Calculations with PBEsol in VASP are used to identify which of 13 films that contain nitrogen reaches a band gap of 2.309 eV, within 0.090 eV, by taking the candidates one at a time. The table below lists, for each candidate, the mean nearest-neighbour distance obtained in earlier calculations.

| candidate | crystal structure | film | mean nearest-neighbour distance (Å) |
|---|---|---|---|
| Ta2NbN3(010) | Imm2 | 13.5 Å | 2.0439 |
| Ta2WN3(10-10) | – | 9 Å, N at the surface | 2.0135 |
| Al2GaN3(010) | Imm2 | 14.1 Å | 1.8727 |
| ZrVN2(10-10) | R-3m | 3.6 Å | 1.9824 |
| Mg2SiSnN4(100) | I-4 | 4.7 Å | 1.8979 |
| MgCd2C3N6(010) | C2/m | 10.3 Å | 1.4804 |
| AlGa2N3(010) | Immm | 4.2 Å | 2.0495 |
| Mg2HgSi3N6(110) | – | 10 Å, Hg at the surface | 1.7887 |
| InAlN2(11-20) | P3m1 | 8.3 Å | 1.9188 |
| ZnGeN2(10-10) | R-3m | 5.1 Å | 1.9166 |
| B10As2P3N5(11-20) | – | 7 Å, As at the surface | 1.6364 |
| YSc2AlN4(010) | Cm | 6.3 Å | 1.9664 |
| HfTiN2(11-20) | P-6m2 | 7.4 Å | 2.0568 |

The choice of candidates is guided by what earlier results show for films that contain nitrogen, namely that those with a larger mean nearest-neighbour distance mostly have a smaller band gap.

Our first calculation is for AlGa2N3(010), and it returns a band gap of 1.416 eV.

The result falls short of the target. We therefore choose Mg2SiSnN4(100), with its smaller mean nearest-neighbour distance of 1.8979 Å, and the calculation gives 0.854 eV.

With Mg2SiSnN4(100), the value moved away from the target rather than toward it. This shows that the mean nearest-neighbour distance is not the only factor, and the search goes on. Because the last value is too low, the next candidate should have a smaller mean nearest-neighbour distance. B10As2P3N5(11-20), at 1.6364 Å, is chosen and yields 0.205 eV.

The result for B10As2P3N5(11-20) moved away from the target, against the rule of thumb, so the mean nearest-neighbour distance is clearly not all that counts. The search continues nonetheless. Since the value lies below the target, we turn to a crystal with a smaller mean nearest-neighbour distance, namely MgCd2C3N6(010) with 1.4804 Å, and obtain 2.335 eV.

With that, the search is over, since this crystal matches the target within the tolerance after four runs.